### Which pressure brings the density of SrSnO3 (cubic perovskite) to a set value

Using PBEsol in GPAW 26.7.0, we calculate the density of SrSnO3 (cubic perovskite) at several values of the pressure until it reaches 6.508 g/cm³, within 0.020 g/cm³. Calculations are available only at 0, 2.5, 5 and 10 GPa, so the answer has to be chosen from among these settings.

A first calculation at 2.5 GPa yields 6.429 g/cm³. The result up to now is too low. It is known that pressure raises the density, so the setting should be changed in that sense, and we therefore try 10 GPa, obtaining 6.693 g/cm³. On a straight line through the last two points, the target lies at about 4.7 GPa. The closest setting we can use is 5 GPa, and there the result is 6.521 g/cm³. At 5 GPa we obtain 6.521 g/cm³, close enough to 6.508 g/cm³, so the search is complete after three runs.